Target: a mean nearest-neighbour distance of 2.728 Å for LaPt2GeSn (Pmm2), within 0.001 Å. The setting varied is strain along [001] under uniaxial stress, and each run is carried out with PET-OMat-S in UPET 0.3.1. The permitted settings are fixed at -3, -1.5, 0, +1.5 and +3 %, and no other values can be requested.

Starting at +3 % gives a value of 2.744 Å.
At this point the result is too high. It is known that stretching a crystal usually moves its atoms apart, so the search moves to 0 %, obtaining 2.738 Å.
Still short of the target, although the direction was correct. A run further on, at −3 %, returns 2.728 Å.
This lies within the tolerance, so the search ends.